**Which of the crystals of space group Amm2 meets a target mean nearest-neighbour distance**

We look for the crystal among 9 crystals of space group Amm2 whose mean nearest-neighbour distance is 2.16 Å, within 0.01 Å, and calculate the mean nearest-neighbour distance of one candidate at a time with MACE-MPA-0 in MACE. For every candidate, the mean atomic mass is available beforehand and appears in the table below.

| candidate | mean atomic mass (u) |
|---|---|
| Ca2TiSnO6 | 34.27 |
| LaNiC2 | 55.41 |
| Zr2HfSiO8 | 43.08 |
| VMnB2 | 31.88 |
| NbSe2F | 67.46 |
| ZrSnPb2O6 | 72.03 |
| SrZr2SnO6 | 48.48 |
| ZrHfPb2O6 | 78.01 |
| MgZnCd2O4 | 47.31 |

The search draws on a trend among crystals of space group Amm2: in earlier results, those with a higher mean atomic mass mostly show a larger mean nearest-neighbour distance.

The search starts with LaNiC2, whose mean nearest-neighbour distance comes out at 1.88 Å. The result falls short of the target. We turn to a crystal with a higher mean atomic mass, ZrHfPb2O6 with 78.01 u, and obtain 2.15 Å. This meets the target of 2.16 Å, so this crystal is the one sought.